At what pressure does TiAl (P4/mmm) have a change in volume per atom of -4.2 %, within 0.2 %? This is determined by calculation, using LDA in Quantum ESPRESSO. Calculations can only be run at the following settings: 2, 4, 6 and 8 GPa.

A first calculation at 2 GPa yields -1.5 %.

Because the first setting was at the edge of the range and its value was too high, the remaining settings all lie in one direction. 6 GPa follows and returns -4.2 %. The result is within tolerance of the target of -4.2 %, and the search closes here.